## Finding the biaxial strain in the (001) plane that gives LaFePtGe2 (I-4m2) a chosen in-plane stress

Our question: at what biaxial strain in the (001) plane does the in-plane stress of LaFePtGe2 (I-4m2) reach 4.11 GPa, within 0.40 GPa? We answer it with PBE calculations in GPAW. The answer must come from the settings we can actually run. Those are -3, -1.5, +1.5 and +3 %, and only those.

Our starting point is -1.5 %. There the value is -1.98 GPa. Physics tells us that more stretching needs more tensile stress. The value is too low, so we step to +1.5 %. The result is 2.06 GPa. From a straight line through the last two results, we expect the target near +3.0 %. The nearest setting on offer is +3 %. There we get 4.16 GPa. The result lies within the tolerance. The search is over after three runs.